This section determines the pressure required for Zr2HfTiO8 (Pmm2) to reach a minimum direct gap of 1.83 eV within 0.01 eV. All runs were performed in SIESTA 5.4.2 at the LDA level. The runs are restricted to the settings 0, 3, 6 and 12 GPa.

At 12 GPa, the first calculation yielded 1.88 eV. A value that was too high was obtained with the first run, which used an extreme setting. Settings on one side only are left to be tried. 3 GPa was run next and yielded 1.80 eV. Joining the last two results by a straight line puts the target at roughly 6.4 GPa. At 6 GPa, the nearest available setting, the result was 1.83 eV. The required value of 1.83 eV is reproduced within the tolerance. No further settings were tried.